**Screening crystals of space group Pmmm that contain selenium for a chosen lattice parameter b**

The problem is to find which of 12 crystals of space group Pmmm that contain selenium has a lattice parameter b of 5.757 Å, within 0.020 Å. The lattice parameter b is calculated with PET-MAD-S 1.6 in UPET 0.3.1, for one candidate at a time.

The table below gives the mean atomic mass of every candidate, which is known beforehand.

| candidate | mean atomic mass (u) |
|---|---|
| NaSc2AgTeSe3 | 73 |
| CdHg2SnSe4 | 119 |
| Hg4SeS3 | 122 |
| Mg3SnTe2Se2 | 76 |
| Pb4Se3S | 137 |
| Hg3SnTe2Se2 | 142 |
| Sn4Se3S | 93 |
| Cd4Se3S | 90 |
| Ge4SeS3 | 58 |
| Sn4SeS3 | 81 |
| Cd3SnTe2Se2 | 109 |
| Ge4Se3S | 70 |

For crystals of space group Pmmm that contain selenium, earlier results indicate that the lattice parameter b is mostly larger where the mean atomic mass is higher. The choice of candidate is guided accordingly.

The first calculation, for Hg3SnTe2Se2, yields a lattice parameter b of 6.067 Å. Since the value is too high, the next candidate should have a lower mean atomic mass. We choose Cd3SnTe2Se2 (109 u), which gives 6.035 Å. As the result is too high, we proceed to NaSc2AgTeSe3, whose mean atomic mass of 73 u is lower. The calculation gives 5.728 Å. A linear estimate from the last two results places the target near a mean atomic mass of 76 u. The closest remaining candidate is Mg3SnTe2Se2, with 76 u. It yields 5.960 Å. With these results in hand, the search ends without a match. Taken together with the rule that guided the search, the evidence places the wanted crystal's mean atomic mass between 73 u and 76 u, yet none of the untried candidates falls in that interval. The closest value found was that of NaSc2AgTeSe3, at 5.728 Å.